Debye temperature of Si (diamond) as a function of share of Si replaced by Ge

For Si (diamond), the share of Si replaced by Ge is sought at which the Debye temperature equals 626 K within 10 K. All runs use PBEsol in GPAW 26.7.0. Calculations are available only at the following settings: 0, 25, 50, 87.5 and 100 %.

The first run, at 87.5 %, gives 371 K. Since one run cannot show the direction, a second is made at 25 % after this low value. It returns 518 K. A further step in the same direction, to 0 %, returns 623 K. The search is complete after three runs, since the result lies within the tolerance.